HgH3CSO3 (C2/c): finding the pressure that gives the wanted density

Which pressure brings the density of HgH3CSO3 (C2/c) to 4.56 g/cm³, give or take 0.04 g/cm³? The calculations below, done with rVV10 in the unnamed code, settle it. Settings other than 0, 1.5, 3, 4.5 and 6 GPa could not be run, so only those values are covered.

A first run at 0 GPa yields 4.31 g/cm³. Here the physics helps: pressure raises the density. With the current value too low, the search moves to 3 GPa, giving 4.79 g/cm³. Linearly, the last two runs point to about 1.6 GPa. I used 1.5 GPa, the nearest setting, and got 4.58 g/cm³. That matches 4.56 g/cm³ within tolerance, so the search is done.